**Finding a target minimum direct gap among crystals that contain gallium**

We are looking for a crystal among 10 crystals that contain gallium whose minimum direct gap is 1.3 eV, give or take 0.1 eV. Each candidate is calculated separately with PW91 in GPAW. The table below lists the volume per atom of each candidate, taken from earlier calculations.

| candidate | volume per atom (Å³) |
|---|---|
| GaBP2 (P-4m2) | 16.1 |
| GaP (R-3m) | 21.3 |
| GaInN2 (P3m1) | 14.0 |
| Al2GaP3 (Imm2) | 21.0 |
| Ga4As3P (P3m1) | 23.2 |
| GaAlN2 (P-4m2) | 11.4 |
| AlGa2N3 (P3m1) | 11.6 |
| Ga2CdO4 (spinel) | 11.9 |
| GaAlN2 (R3m) | 11.4 |
| AlGaInAs3 (Imm2) | 25.4 |

We can use a trend from earlier results here. For crystals that contain gallium, those with a larger volume per atom mostly have a smaller minimum direct gap.

Our first candidate, Al2GaP3, gives a minimum direct gap of 2.0 eV. Since the result is too high, the next candidate should have a larger volume per atom. We take AlGaInAs3 (25.4 Å³) and get 0.3 eV. A straight line through the last two results puts the target at a volume per atom of about 22.8 Å³. Among the remaining candidates, Ga4As3P comes nearest (23.2 Å³), and it gives 0.4 eV. Since the result is too low, the next candidate should have a smaller volume per atom. We take GaP (21.3 Å³) and get 1.1 eV. The search stops here with no hit. Judging from the results and the selection rule, the volume per atom of the wanted crystal should lie between 21.0 Å³ and 21.3 Å³, and no candidate left on the list has a volume per atom in that window. For reference, the nearest value came from GaP: 1.1 eV.